A target band gap among crystals of space group Pm

The aim is to find, among 12 crystals of space group Pm, one with a band gap of 4.8 eV (tolerance 0.2 eV). Each candidate is calculated in turn with G0W0@PBEsol in VASP. Prior to these runs, each structure was relaxed with PBE.

Candidates and their mean atomic mass, known beforehand:

```json
[
  {"candidate": "Al2In2SbAs2P", "mean atomic mass (u)": 73.3},
  {"candidate": "Al3BN4", "mean atomic mass (u)": 18.5},
  {"candidate": "AlGa2BP4", "mean atomic mass (u)": 37.6},
  {"candidate": "Ga3AlAs4", "mean atomic mass (u)": 67.0},
  {"candidate": "ScAlGaBP4", "mean atomic mass (u)": 34.5},
  {"candidate": "ScAl2GaN4", "mean atomic mass (u)": 28.1},
  {"candidate": "GaAl3N4", "mean atomic mass (u)": 25.8},
  {"candidate": "WSnO5", "mean atomic mass (u)": 54.6},
  {"candidate": "Al2GaSb2As", "mean atomic mass (u)": 73.7},
  {"candidate": "Ga3AlN4", "mean atomic mass (u)": 36.5},
  {"candidate": "Al4SbAs2P", "mean atomic mass (u)": 51.3},
  {"candidate": "MgZn2CdO4", "mean atomic mass (u)": 41.4}
]
```

For crystals of space group Pm, earlier results mostly pair a higher mean atomic mass with a smaller band gap, and this guides the search.

First up is Al2In2SbAs2P: 0.8 eV. Below the target, hence ScAl2GaN4 next, whose mean atomic mass of 28.1 u is lower. Result: 4.0 eV. Too low. Next is Al3BN4, with the lower mean atomic mass of 18.5 u, giving 5.8 eV. The last two results, joined by a straight line, suggest a mean atomic mass of roughly 23.8 u. The remaining candidate nearest to it, GaAl3N4 at 25.8 u, yields 4.8 eV. That matches 4.8 eV within tolerance, and this crystal is the one looked for, found after four runs.